Crystals of space group P3m1: looking for a chosen Young's modulus

Which of 14 crystals of space group P3m1 has a Young's modulus of 67 GPa, within 10 GPa? We calculate the Young's modulus one candidate at a time with PET-OMat-S in UPET 0.3.1. For each candidate, the volume per atom from earlier calculations is as follows.

| candidate | volume per atom (Å³) |
|---|---|
| In2Co2Au | 17.3 |
| Ca2MgCdO4 | 15.4 |
| In8P3N5 | 19.6 |
| HfTaAlN3 | 10.4 |
| YAuS2 | 24.7 |
| Si5Ge5C2 | 18.4 |
| Ge4SnC | 21.8 |
| Hf3W3CN5 | 11.1 |
| AlGaBiP | 26.6 |
| Zn3Cd3SeS5 | 23.7 |
| Ta3Ga2Mo3C4 | 12.9 |
| Co2NiPt | 12.3 |
| MnFeNi9Pt | 11.5 |
| NiCuIr | 12.7 |

In earlier results for crystals of space group P3m1, the ones whose volume per atom is larger mostly have a Young's modulus that is lower, so the volume per atom is a useful guide here.

1. To start, we calculate Si5Ge5C2 and get 121 GPa.
2. The value lies above the target, and Ge4SnC, whose volume per atom of 21.8 Å³ is larger, is tried next. The result is 70 GPa.

So this is the one, and no further candidates need checking.